**Crystals that contain hafnium: locating a target band gap**

Among 13 crystals that contain hafnium, the one sought has a band gap of 2.43 eV, allowing 0.20 eV. Its band gap is obtained candidate by candidate with LDA in the unnamed code. For every candidate the mean atomic mass is already available:

| candidate | mean atomic mass (u) |
|---|---|
| HfN (rock salt) | 96.25 |
| HfO2 (P4_2/mnm) | 70.16 |
| HfN (NiAs type) | 96.25 |
| HfSeS (P3m1) | 96.51 |
| HfO2 (P4_2/nmc) | 70.16 |
| SrHfO3 (Imma) | 62.82 |
| Hf2N (rutile) | 123.66 |
| SrHfO3 (Cmcm) | 62.82 |
| HfH2 (I4/mmm) | 60.17 |
| HfOs (CsCl type) | 184.36 |
| Hf2N2O (Cc) | 80.20 |
| HfO2 (Pbca) | 70.16 |
| Hf2Si (I4/mcm) | 128.35 |

In earlier results for crystals that contain hafnium, crystals whose mean atomic mass is higher mostly had a smaller band gap. The search follows this rule within the family.

Starting with SrHfO3 (Cmcm) gives 3.97 eV. With the result too high, HfN (NiAs type) is chosen for its higher mean atomic mass of 96.25 u. It returns 0.00 eV. The last two points, taken on a straight line, suggest a mean atomic mass of about 75.79 u. The best remaining match is Hf2N2O, with 80.20 u, and its result is 2.33 eV. With this result, the crystal sought has been found, and the search stops after three runs.